The task is to find, among 14 crystals that contain chromium, a crystal whose formation energy is −1.63 eV/atom within 0.10 eV/atom. Each candidate is calculated in turn with HSE06, using the unnamed plane-wave code.

Table: mean nearest-neighbour distance for each candidate, taken from earlier calculations.

```
candidate,structure,mean nearest-neighbour distance (Å)
CrWPO,P4/nmm,2.2128
CrMoP2,P-6m2,2.3536
Cr3Ge,P6_3/mmc,2.4151
CrP,NiAs type,2.2930
Nb2Cr3Mo,R-3m,2.6063
V2CrFe,Heusler,2.4697
ScCrO3,R3c,1.9928
Ta8Cr,I4/mmm,2.7652
Cr6GeSn,P-6m2,2.4116
CrNi4,I4/m,2.4233
CrBiO3,R3c,2.0377
Cr6GeSn,P-3m1,2.4109
TaCrN,P4/nmm,2.1036
NbCr2,cubic Laves,2.5685
```

Earlier results hold a useful trend for crystals that contain chromium. Their formation energies mostly rise with their mean nearest-neighbour distances, so a larger mean nearest-neighbour distance points to a higher formation energy, and this guides the choice.

The first candidate is NbCr2, with a formation energy of 0.69 eV/atom.

Too high, so we move to a smaller mean nearest-neighbour distance. For CrBiO3, with 2.0377 Å, the result is −1.70 eV/atom.

Its value matches the target of −1.63 eV/atom within the tolerance, so this is the crystal we were looking for.